Finding a crystal with a given mean nearest-neighbour distance among crystals that contain tantalum

The task is to find, among 13 crystals that contain tantalum, a crystal with a mean nearest-neighbour distance of 2.009 Å. The tolerance is 0.020 Å. The calculations use PBE in VASP 6.6.1, one candidate at a time. The following table gives one known value per candidate, the mean atomic mass.

| candidate | structure | mean atomic mass (u) |
|---|---|---|
| TaCdSb2 | P3m1 | 134 |
| TaW5N6 | Pm | 99 |
| Ta2Nb4AsP5 | Cm | 80 |
| TaPbO3 | cubic perovskite | 87 |
| TaRuO4 | Cmmm | 58 |
| TiTaNbN3 | P-6m2 | 61 |
| HfTaN2 | P-3m1 | 97 |
| TaV2MoO8 | Cmmm | 42 |
| HfTaMoC3 | P3m1 | 82 |
| Ta3NbC4 | P4/mmm | 85 |
| TiTaNbC3 | P-3m1 | 60 |
| Ta2NbV2C5 | Immm | 62 |
| LiTaO3 | P6_322 | 47 |

Among crystals that contain tantalum, a higher mean atomic mass mostly goes with a larger mean nearest-neighbour distance. Earlier results show this. We use it to choose the next candidate.

TaW5N6 is the first candidate. It gives a mean nearest-neighbour distance of 2.193 Å.

Since the result is too high, the next candidate has a lower mean atomic mass. It is Ta2Nb4AsP5, whose mean atomic mass is 80 u. The calculation gives 2.545 Å.

Against the rule of thumb, Ta2Nb4AsP5 moved the value away from the target. The mean atomic mass is therefore not the only thing that matters. The search proceeds. Since the result is too high, the next candidate has a lower mean atomic mass. It is TaV2MoO8, whose mean atomic mass is 42 u. The calculation gives 1.982 Å.

A linear estimate suggests a mean atomic mass of about 44 u. No remaining candidate is closer to this than LiTaO3, at 47 u. The calculation gives 2.024 Å.

The value for LiTaO3 is 2.024 Å. This meets the target of 2.009 Å.